Which of 10 crystals that contain oxygen has an extinction coefficient at 589 nm of 0.6, within 0.1? The extinction coefficient at 589 nm is calculated with r2SCAN+rVV10 in VASP, one candidate at a time.

Earlier calculations give the band gap of each candidate:

| candidate | band gap (eV) |
|---|---|
| GeSn3O6 (R3) | 2.857 |
| Mn3MoO6 (R-3) | 0.272 |
| ScFeO3 (P4mm) | 1.780 |
| PdGeO3 (C2/m) | 0.837 |
| GeSnO3 (R-3) | 2.978 |
| PbO (Pbcm) | 2.398 |
| LaFeO3 (P4mm) | 1.588 |
| Lu2Ge2O5 (P-3m1) | 0.732 |
| Mn3TeO6 (R-3) | 0.603 |
| Mg2ZnSn3O6 (Pm) | 1.323 |

In earlier results for crystals that contain oxygen, band gap and extinction coefficient at 589 nm mostly move in opposite directions. A candidate with a larger band gap is therefore expected to have a lower extinction coefficient at 589 nm.

The first candidate is Mn3TeO6, with an extinction coefficient at 589 nm of 0.1. The result falls short of the target, so a crystal with a smaller band gap follows. Mn3MoO6, with 0.272 eV, gives 0.6. That matches 0.6 within the tolerance. The search stops after two runs.